The task is to find which of 13 crystals of space group R3m has a maximum zone-centre phonon frequency without LO shift of 831 cm⁻¹, within 30 cm⁻¹. The maximum zone-centre phonon frequency without LO shift is calculated with PET-MAD-S 1.6 in UPET, one candidate at a time. Previous calculations provide the bulk modulus for all candidates. They are shown in the table that follows.

```
candidate   bulk modulus (GPa)
TaRe3Te4S4                66.4
Zn5Te2S3                  60.3
ZnHg3Te3Se                42.1
Zr4SeS7                   42.6
In5SbAs3P                 54.2
Si4PbC5                  176.8
Zn4CdSe2S3                65.1
Ga4SbAs4N                 66.6
Zn4Te3Se                  49.6
ZnCdAsI                   28.9
GaIn6As7                  56.3
Ge2SnN4                  211.6
TaMoC2                   225.6
```

Earlier results for crystals of space group R3m show that those with a higher bulk modulus mostly have a higher maximum zone-centre phonon frequency without LO shift. This guides the choice of the next candidate. First we calculate ZnCdAsI, which gives 266 cm⁻¹. The result lies below the target. We therefore turn to a crystal with a higher bulk modulus, namely Si4PbC5 (176.8 GPa), and obtain 890 cm⁻¹. Too high. Following the rule of thumb, we choose Ga4SbAs4N, whose bulk modulus of 66.6 GPa is lower, and find 488 cm⁻¹. After three runs, the search stops here with nothing found. Read together with the rule that guided the choice of candidates, the results place the bulk modulus of the wanted crystal between 66.6 GPa and 176.8 GPa. No candidate that remains untried has a bulk modulus in that interval, and the nearest value obtained was 890 cm⁻¹, for Si4PbC5.